Calculations with PBE in CP2K 2026.2 were used to find, among 10 crystals of space group P6_3/mmc, one whose density is 12.81 g/cm³, within 0.30 g/cm³. One candidate was calculated at a time.

Known values of the mean atomic mass for all candidates are listed below.

\begin{tabular}{lr}
\hline
candidate & mean atomic mass (u) \\
\hline
MoN & 55.0 \\
HfCd2 & 134.4 \\
SnO2 & 50.2 \\
Nb2InC & 78.2 \\
Ta2InC & 122.2 \\
V2InC & 57.2 \\
TaGe & 126.8 \\
TiC & 29.9 \\
NbC & 52.5 \\
Hf4GaN3 & 103.2 \\
\hline
\end{tabular}

The candidates were chosen with the help of earlier results for crystals of space group P6_3/mmc, in which a higher mean atomic mass mostly goes together with a higher density.

For MoN, the first candidate, the density came out as 8.98 g/cm³.

To bring the result up, Hf4GaN3 was taken next, as its mean atomic mass of 103.2 u is higher. It gave 12.69 g/cm³.

The target of 12.81 g/cm³ is met within the tolerance, so this crystal is the one that was sought.